Target: a minimum direct gap of 2.88 eV for SrH2 (fluorite), within 0.01 eV. Parameter: biaxial strain in the (111) plane. Method: PBE in VASP. Only the settings -2.4, -1.2, 0, +1.2 and +2.4 % can be run.

A first calculation at 0 % yields 2.91 eV. As the value is too high and one run gives no direction, a second calculation is performed at -2.4 %, with the result 2.84 eV. The linear estimate is -1.0 %. The next run is therefore at -1.2 %, and it gives 2.88 eV. This is within the tolerance, and the search ends.

The table below gives the complete sequence of runs.

| strain (%) | minimum direct gap (eV) |
|---|---|
| 0 | 2.91 |
| -2.4 | 2.84 |
| -1.2 | 2.88 |